This entry records a search for the pressure at which Hf2GeSnO8 (Cmm2) attains a lattice parameter b of 6.6620 Å to within 0.0050 Å, using PET-OMat-S in UPET. For this question the available runs cover 0, 2, 4, 6 and 8 GPa only.

Starting at 0 GPa, the calculation gives 6.7352 Å.

Given that pressure usually shortens the lattice parameters, a result that is too high calls for a move toward 2 GPa. The run there gives 6.7087 Å.

Taking a straight line through the previous two runs, the target falls at about 5.5 GPa, and the closest setting that can be used, 6 GPa, produces 6.6597 Å.

With this the result falls inside the tolerance, so no further runs are needed.